**Target maximum zone-centre phonon frequency without LO shift within crystals of space group Immm**

Target: a maximum zone-centre phonon frequency without LO shift of 452 cm⁻¹, within 20 cm⁻¹, among 13 crystals of space group Immm. Candidates are run one by one with PBE in the unnamed plane-wave code. Known mean nearest-neighbour distance of the candidates, from earlier calculations, is listed below.

```
candidate   mean nearest-neighbour distance (Å)
Li2PdO2                                  1.9693
YGa2N3                                   2.1460
YSc2N3                                   2.2764
Ta3Mo2C5                                 2.2113
LiC                                      1.7270
TiVW2O8                                  1.9651
Li2PdS2                                  2.3822
Zr2NbO6                                  2.1848
Sc2GaN3                                  2.1897
Sc2InN3                                  2.2443
ZnPb2TeSe2                               2.9290
Zr2GeO6                                  2.1402
CdPb2TeSe2                               3.0231
```

Guide for crystals of space group Immm, from earlier results: a larger mean nearest-neighbour distance mostly comes with a lower maximum zone-centre phonon frequency without LO shift.

First: Sc2InN3, with a maximum zone-centre phonon frequency without LO shift of 531 cm⁻¹.

The result exceeds the target, so the search moves to a larger mean nearest-neighbour distance: YSc2N3 (2.2764 Å) yields 535 cm⁻¹.

YSc2N3 goes the wrong way despite its mean nearest-neighbour distance. Other factors count too, and the search continues. Since the last value is too high, the next candidate is ZnPb2TeSe2, with a larger mean nearest-neighbour distance of 2.9290 Å. We obtain 122 cm⁻¹.

Joining the last two results by a straight line points to a mean nearest-neighbour distance of about 2.4076 Å. Among the rest, Li2PdS2, at 2.3822 Å, is closest. Its result is 452 cm⁻¹.

This crystal is the one looked for, found after four runs.